Goal: among 12 crystals that contain germanium, one with a longitudinal speed of sound of 7.93 km/s, within 0.20 km/s. Candidates run one by one with PBEsol in VASP. Volume per atom for each candidate, from earlier calculations:

| candidate | structure | volume per atom (Å³) |
|---|---|---|
| HfZn2GeO6 | R3 | 10.48 |
| GeSnO4 | I4_1/a | 10.39 |
| SiGeSn2O8 | C2 | 15.77 |
| Sc2GeS | R-3m | 18.68 |
| Mg3ZnGe2O8 | R-3m | 10.15 |
| SiGe2Sn | P-4m2 | 24.62 |
| BaGe2PbO6 | Fm-3m | 11.64 |
| SrZnCuGe2 | I-4m2 | 18.73 |
| PdGe2 | fluorite | 17.85 |
| Sc2GeTe4 | I-4m2 | 27.97 |
| CsGeI2Br | P4/mmm | 37.99 |
| Hf5GeN8 | Pm | 15.01 |

For crystals that contain germanium, earlier results link a larger volume per atom mostly to a lower longitudinal speed of sound, which guides the next choice.

BaGe2PbO6 first: 6.21 km/s.

The result is too low, so Mg3ZnGe2O8 follows, its volume per atom smaller at 10.15 Å³. Result 7.89 km/s.

It is within tolerance, so this is the crystal sought.